**Search over share of Al replaced by Ga for a target mean nearest-neighbour distance of Y3Al3In2N8 (Cm)**

Runs with PBEsol in VASP 6.6.1 were carried out on Y3Al3In2N8 (Cm) to find the share of Al replaced by Ga that gives a mean nearest-neighbour distance of 2.185 Å, within 0.001 Å. The choice of setting is confined to 0, 33.3, 66.7 and 100 %, as runs cannot be performed anywhere else.

A first run was made at 33.3 %, giving 2.175 Å. The result is too low. Since one run does not show which way to go, a second run was made at 100 %, giving 2.191 Å.

According to a straight line through the last two points, the target lies at about 75 %. A run at the nearest setting, 66.7 %, yielded 2.185 Å. The value is accepted, since it falls within the tolerance of the target. The search ends after three runs.